# Pressure as a control parameter for the lattice parameter a of GeSnTeS (P4/mmm)

Calculations at the r2SCAN level with VASP 6.6.1 were used to find the pressure for which the lattice parameter a of GeSnTeS (P4/mmm) equals 4.1973 Å to within 0.0070 Å. The available settings are restricted to 0, 2, 4 and 6 GPa.

The search was started at 0 GPa, where 4.2483 Å was found. The value obtained so far was too high. Since pressure usually shortens the lattice parameters, the search moved to 4 GPa, which gave 4.1526 Å. A linear estimate from the previous two runs suggests 2.1 GPa. Accordingly, 2 GPa was chosen as the nearest available setting, yielding 4.1969 Å. This is within the tolerance, and the search was therefore ended.

The table below gives all of the preceding runs, arranged in the order of their execution.

| pressure (GPa) | a (Å) |
|---|---|
| 0 | 4.2483 |
| 4 | 4.1526 |
| 2 | 4.1969 |